We calculate the effective hole mass of 8 crystals that contain tin one by one with MS2 in VASP 6.6.1 until one reaches 1.10 mₑ within 0.05 mₑ. The crystal structures come from an earlier relaxation with PBE. For each candidate, the band gap is already known from earlier calculations:

| candidate | structure | band gap (eV) |
|---|---|---|
| SnPbO3 | I4/m | 1.521 |
| Si4SnC5 | Imm2 | 1.067 |
| Cs4HfSnI12 | R-3m | 0.975 |
| Tl2CdSnTe4 | I-42m | 0.578 |
| GeSnO4 | Pmn2_1 | 0.998 |
| Si5Sn3 | P-43m | 0.811 |
| SiGe2SnO8 | P-1 | 1.813 |
| TiSiSn2O8 | Immm | 2.086 |

The choice follows a trend from earlier results for crystals that contain tin: where the band gap is larger, the effective hole mass is mostly larger.

First we calculate Tl2CdSnTe4 and obtain 0.44 mₑ. The result is too low, so we move to a crystal with a larger band gap: Cs4HfSnI12, with 0.975 eV. It gives 1.08 mₑ. This is the crystal in question, and the search ends after two runs.